**A search among crystals of four elements for a given effective electron mass**

Among 11 crystals of four elements, one with an effective electron mass of 0.466 mₑ (tolerance 0.050 mₑ) is sought. Candidates are calculated one after the other with PBEsol in the unnamed plane-wave code. The following table lists the band gap of each candidate, taken from earlier calculations.

| candidate | structure | band gap (eV) |
|---|---|---|
| Na2LiCuS2 | P-6m2 | 0.59 |
| Al2Ga4P3N3 | C222 | 0.91 |
| La2AlGaO6 | R-3 | 4.27 |
| Ba2TaBiO6 | R-3 | 2.46 |
| BaSrZr2O6 | Pmm2 | 3.24 |
| RbSr2AsBr2 | P-6m2 | 0.51 |
| Sr2NbBiO6 | Amm2 | 3.32 |
| SrTi2SnO6 | Amm2 | 1.66 |
| LiTaCu2S4 | P-42m | 1.88 |
| MgCdHg3S5 | Imm2 | 0.34 |
| LaYGa2O6 | P4/mmm | 3.01 |

Among crystals of four elements, a larger band gap has mostly gone together with a larger effective electron mass in earlier results. The search uses this as a guide.

A first calculation, for Sr2NbBiO6, yields 1.680 mₑ. That is above the target, so we choose MgCdHg3S5, whose band gap of 0.34 eV is smaller. It gives 0.057 mₑ. A straight line through the last two results places the target at a band gap of about 1.09 eV. The closest remaining candidate is Al2Ga4P3N3 (0.91 eV), which gives 0.159 mₑ. Following a straight line through the last two results, the target should lie near a band gap of 2.63 eV. The closest remaining candidate, Ba2TaBiO6 at 2.46 eV, gives 0.483 mₑ. This crystal is the one sought, and the search ends with four runs in total.